Calculations with CP2K at the revPBE+D3(BJ) level are used to find the biaxial strain in the (110) plane at which CaTl2Si2 (P4mm) has a density of 5.836 g/cm³ ± 0.009 g/cm³. The permitted settings are -1, -0.5, 0, +0.5 and +1 %. No other values can be requested.

A first calculation at 0 % gives 5.863 g/cm³. Value so far: too high. Physically, stretching a crystal usually lowers its density. The search therefore moves to +1 %, with the result 5.778 g/cm³. The last two runs, joined by a straight line, give an estimate of +0.32 %. At +0.5 %, the nearest setting available, the result is 5.820 g/cm³. The search ends without a match. The target 5.836 g/cm³ lies between the results for the adjacent settings 0 % and +0.5 %, and both are outside the tolerance. +0.5 % comes closest (5.820 g/cm³). A straight line between the two results gives about +0.31 %.